We seek the biaxial strain in the (001) plane that brings the density of Ga3AsP2 (Cc) to 4.544 g/cm³. The tolerance is 0.010 g/cm³. Calculations use PET-OMat-S in UPET. Calculations are available only at -3, -2, -1 and 0 %.

Run one uses 0 % and gives 4.397 g/cm³. Because stretching a crystal usually lowers its density, a result that is too low points to -2 %. That setting gives 4.539 g/cm³. It matches the target of 4.544 g/cm³ within the tolerance. No further runs are needed.